The task is to find which of 13 crystals that contain oxygen has a band gap of 1.505 eV, within 0.200 eV. We calculate the band gap for one candidate at a time with r2SCAN+D3(BJ) in VASP. Structure relaxation was done beforehand, using r2SCAN.

Before starting, here is the mean atomic mass of every candidate, taken as known.

```
candidate,structure,mean atomic mass (u)
Mg2SnO4,Imma,33
Mg3Zn2O5,R-3m,28
SiGeSn2O8,Pmmm,39
InCdCuO3,P3m1,56
Na4GeO3,Cc,27
CuSnO2,P2_1/m,54
Na3BiO4,P2/c,43
BaO2,I4/mmm,56
HgSiSnO,R3m,91
CsPH2O4,P2_1/m,29
KNaSb2O6,R3,40
KSbO3,R-3,42
SiO2,C2/c,20
```

Earlier results for crystals that contain oxygen show that those with a higher mean atomic mass mostly have a smaller band gap. We use this to guide the choice.

The search begins with SiO2. Its band gap is 6.518 eV. The value is above the target, so we go to a higher mean atomic mass. InCdCuO3, with 56 u, gives 0.000 eV. A straight line through the last two results puts the target at a mean atomic mass of about 48 u. Among the remaining candidates, Na3BiO4 comes nearest (43 u), and it gives 1.589 eV. That matches the target within the tolerance, and the search ends with this crystal.